This search looks for the biaxial strain in its plane that gives Sc2PICl2 (single layer) a film height of 8.98 Å, within 0.03 Å. All runs use PBEsol in GPAW 26.7.0. Calculations can be done for -3, -1.5, 0, +1.5 and +3 % and for no other settings.

Run 1, at 0 %: 8.67 Å. Below target. With one point the trend is unknown, so -1.5 % is tried next. Result: 8.79 Å. By a straight line through the last two results, the target lies near -3.9 %. -3 % is the closest setting available. It yields 8.96 Å. This lies within the tolerance. The search ends.